The aim is to find the biaxial strain in the (100) plane at which the density of NbWTe4 (Pmn2_1) comes to 8.56 g/cm³, within 0.03 g/cm³, using PBE+D3(BJ) calculations in VASP 6.6.1. Calculations can be carried out only at the following settings: -1.2, 0, +1.2 and +2.4 %.

A first run at 0 % yields 8.77 g/cm³. Physically, stretching a crystal usually lowers its density. The value so far being too high, the next run uses +1.2 % and produces 8.61 g/cm³. This moved toward the target without reaching it, so +2.4 % is tried next and gives 8.47 g/cm³. None of the available settings gives a result within the tolerance. The target of 8.56 g/cm³ falls between the results of the neighbouring settings +1.2 % and +2.4 %. +1.2 % is the closer of the two, with 8.61 g/cm³, and a straight line between both results meets the target at about +1.6 %.